For NbCl3O (P-42_1m), we vary the strain along [100] under uniaxial stress until the volume per atom matches 23.67 Å³ within 0.02 Å³. All runs use PET-OMat-S+D3(BJ) in UPET. The available settings are limited to 0, +1.2, +2.4 and +3.6 %.

At 0 %, the first calculation yields 23.45 Å³. So far the result is too low. From physics, stretching a crystal usually gives it more volume. This points to +2.4 %, and the run gives 23.67 Å³. The search therefore ends after two runs, since the result falls within the tolerance.